**Matching a wanted mean nearest-neighbour distance within crystals that contain antimony**

Which of 13 crystals that contain antimony has a mean nearest-neighbour distance of 3.20 Å, within 0.02 Å? We calculate the mean nearest-neighbour distance one candidate at a time with PET-OMat-S in UPET. The mean atomic mass is already known for every candidate and is listed in the table below.

| candidate | mean atomic mass (u) |
|---|---|
| Ga2SbP (P4/mmm) | 73 |
| B3SbAsP (P3m1) | 43 |
| Al2In3Sb3As2 (R3m) | 91 |
| AlGa6Sb7 (R3m) | 93 |
| Al3Sb2As (Imm2) | 67 |
| LaSmSb2Te2 (P4mm) | 131 |
| Ga2In4Sb3As3 (Pmn2_1) | 99 |
| In4SbAs2P (Cm) | 95 |
| Ta3SbS10 (P4mm) | 70 |
| In8Ge2Sb4SeS (Amm2) | 104 |
| MnCuSb (half-Heusler) | 80 |
| CrNiSb (P-62m) | 77 |
| In5Sb4N (R3m) | 108 |

Among crystals that contain antimony, a higher mean atomic mass has mostly gone with a larger mean nearest-neighbour distance in earlier results, which helped direct the search.

1. Starting with Al2In3Sb3As2, the calculated mean nearest-neighbour distance is 2.67 Å.
2. Since the result lies below the target, we turn to a crystal with a higher mean atomic mass, namely LaSmSb2Te2 (131 u), which yields 3.19 Å.

This is the crystal that was sought, and the search ends here.